# Search among crystals of space group P4/nmm for a specified Young's modulus

The aim is to identify which of 12 crystals of space group P4/nmm has a Young's modulus of 118.53 GPa, within 10.00 GPa. The Young's modulus is calculated for one candidate at a time with r2SCAN in the unnamed plane-wave code. The following values of volume per atom were taken from earlier calculations on the candidates.

```
candidate  volume per atom (Å³)
NaMgP                     21.27
NaLiTe                    25.01
BaGa2                     28.11
TaVN                      11.53
WSiAs                     15.43
LaGaRu                    22.96
NaMgSb                    27.42
RbMgBi                    36.00
ThNCl                     19.53
ThPb2                     31.24
ZrTiAg                    19.11
HfTaC2                    11.74
```

Among crystals of space group P4/nmm, a larger volume per atom has mostly been found together with a lower Young's modulus in earlier results, and the search is guided accordingly.

Starting with BaGa2, a value of 47.73 GPa was obtained.

Being below the target, the result points to a smaller volume per atom. For NaLiTe (volume per atom 25.01 Å³), the calculation gave 39.26 GPa.

Contrary to expectation, NaLiTe gave a result further from the target, so the volume per atom cannot serve as the sole guide. Further candidates are considered. As the last result is too low, NaMgP, with a smaller volume per atom (21.27 Å³), was calculated next and gave 62.19 GPa.

A straight line through the last two results put the target at a volume per atom of about 12.08 Å³. Of the remaining candidates, HfTaC2 came nearest (11.74 Å³) and gave 532.67 GPa.

A linear estimate from the last two points places the target near a volume per atom of 20.13 Å³. The closest remaining candidate is ThNCl, at 19.53 Å³, which yielded 115.16 GPa.

This crystal reproduces 118.53 GPa within the tolerance and is therefore the one that was looked for.